**A search over biaxial strain in the (001) plane for a given maximum zone-centre phonon frequency without LO shift in MnF2 (rutile)**

To see at which biaxial strain in the (001) plane MnF2 (rutile) attains a maximum zone-centre phonon frequency without LO shift of 349 cm⁻¹, within 1 cm⁻¹, we run a sequence of calculations with MACE-MPA-0 in MACE. The calculations are limited to a fixed set of settings, namely 0, +1.2, +2.4 and +3.6 %, and no values in between are available.

Starting at 0 %, we find 364 cm⁻¹. With the first run at one end of the range and its value too high, there is only one direction left to search. +1.2 % comes next and yields 355 cm⁻¹. A linear estimate from the last two runs puts the target at roughly +2.0 %. The nearest setting is +2.4 %, which gives 348 cm⁻¹. The result is close enough to the target of 349 cm⁻¹, and no further runs are needed.

Set out in sequence, the runs just described are as follows.

```
strain (%)  max. phonon at Γ, no LO shift (cm⁻¹)
0                                            364
1.2                                          355
2.4                                          348
```